The task was to find the biaxial strain in the (001) plane that brought the mean nearest-neighbour distance of Pb6SeS5 (C2/m) to 3.0154 Å, within 0.0030 Å. Each run was a PET-OMat-S calculation done in UPET 0.3.1. We could only run calculations at -1.5, 0, +1.5 and +3 %, so we limited the search to these settings.

We started at 0 % and got 2.9907 Å. At this point the value was too low. We knew that stretching a crystal usually moves its atoms apart, so we chose +3 % as the next setting, on the side that this pointed to. It gave 3.0215 Å. We knew the target lay somewhere between 0 % and +3 %. So we ran +1.5 %, between those two settings, and obtained 3.0137 Å. Since this was close enough to the target of 3.0154 Å, no further runs were needed. An interpolation between the runs put the exact value of 3.0154 Å at about +1.83 %.